To find the thickness of a hydrogen-capped film with (10-10) faces at which SiC (wurtzite) has an ionisation energy of 4.919 eV (within 0.004 eV), calculations were run with PBE using the unnamed plane-wave code. Within this data set, results can only be looked up at 5.4, 10.7, 16.1 and 21.4 Å.

Starting at 16.1 Å, the calculation gives 4.929 eV. Too high so far. A second point is needed to find the direction, and the run at 5.4 Å gives 5.069 eV. The direction was wrong, so the next setting is 21.4 Å, on the opposite side. The result is 4.920 eV. The result is within the tolerance, so the search stops here.